## Finding the biaxial strain in the (001) plane at which FeW (Cmmm) reaches a target volume per atom

Our aim is to find the biaxial strain in the (001) plane at which FeW (Cmmm) has a volume per atom of 13.36 Å³, within 0.02 Å³. To this end we carry out a series of MACE-MPA-0 calculations in MACE. The calculations, however, can be carried out only at -3.6, -2.4, -1.2 and 0 %, so any answer has to come from among these settings.

At 0 %, the first calculation gives a value of 13.54 Å³. So far the result is too high. Physics tells us that stretching a crystal usually gives it more volume, and following that hint we move to -1.2 %, where the value comes out at 13.41 Å³. That step moved the right way yet fell short, so the next run is at -3.6 %, further along, and it yields 13.18 Å³. With the target enclosed by the runs at -3.6 % and -1.2 %, we choose -2.4 %, which lies between them, and the calculation gives 13.29 Å³. The neighbouring settings -2.4 % and -1.2 % give results on either side of the target of 13.36 Å³, yet neither falls within the tolerance. The closer of the two is -1.2 %, with 13.41 Å³, and a straight line between the two results would reach the target at about -1.7 %.